A screen of crystals of three elements for a target effective hole mass

The target is an effective hole mass of 0.32 mₑ, within 0.03 mₑ. The candidates are 10 crystals of three elements. One candidate at a time is calculated with LDA in FLEUR MaX-R8.1. The structures used here come from an earlier relaxation with r2SCAN.

Earlier calculations provide the band gap for all candidates. The table gives them.

| candidate | structure | band gap (eV) |
|---|---|---|
| PbSb2O6 | P-31m | 2.03 |
| GaAlSb2 | P-4m2 | 0.32 |
| Al4As3P | P-43m | 1.25 |
| YTlSe2 | I4/mcm | 1.30 |
| NaSbN2 | R-3m | 1.66 |
| AlGa5N6 | R3 | 2.28 |
| BaSrSn | half-Heusler | 0.30 |
| NaNbN2 | R-3m | 0.99 |
| ScInN2 | P-4m2 | 1.20 |
| ScInN2 | Pmn2_1 | 1.51 |

Among crystals of three elements, a larger band gap mostly goes with a larger effective hole mass. This rule comes from earlier results. It is used to pick the next candidate.

1. The search starts with YTlSe2. The result is 0.50 mₑ.
2. The target is lower. Hence NaNbN2 is tried, whose band gap is smaller at 0.99 eV. Its value is 0.31 mₑ.

With this result the search is complete after two runs. This crystal is the answer.